At which strain along [001] under uniaxial stress does the volume per atom of BaF2 (fluorite) reach 20.47 Å³, within 0.02 Å³? Calculations with PET-OMat-S+D3(BJ) in UPET 0.3.1 answer this. Calculations can be done at -2.4, -1.2, 0, +1.2 and +2.4 % and at no other setting.

A first calculation at 0 % yields 20.28 Å³.

It is known that stretching a crystal usually gives it more volume. With the current value too low, the search continues at +2.4 %, which yields 20.47 Å³. This agrees with 20.47 Å³ to within the tolerance, and the search is complete.